Let's find, for TaN (P-62m), the biaxial strain in the (10-10) plane at which the density is 14.147 g/cm³, allowing 0.030 g/cm³ either way. The calculations are done with PBE in VASP 6.6.1. Here the choice is fixed in advance: a run is possible at -1.5, -0.75, 0, +0.75 and +1.5 % and at no other setting.

At 0 %, the first calculation comes out at 14.018 g/cm³. With the value too low, and given that stretching a crystal usually lowers its density, the next setting to try is −1.5 %. It gives 14.294 g/cm³.

From a linear estimate based on the last two runs, the target should be near −0.70 %, so the next run is at −0.75 %, the nearest available, giving 14.156 g/cm³. This one meets the target, since −0.75 % gives 14.156 g/cm³, and we needed three runs to get there.